To locate the share of Zn replaced by Mg giving a mean nearest-neighbour distance of 2.336 Å (within 0.006 Å) for ZnS (zinc blende), a series of PET-MAD-S 1.6 calculations was run in UPET 0.3.1. The grid of settings comprised 0, 25, 50, 75 and 100 % only.

A first calculation was made at 50 % and gave 2.372 Å. A second run was needed to determine the direction, because the value was too high. At 75 % it gave 2.390 Å. A linear estimate from the last two runs placed the target near 0 %, so the next run was made at 0 %, the closest available setting. It gave 2.334 Å. This lay close enough to the target of 2.336 Å, and the search stopped after three runs.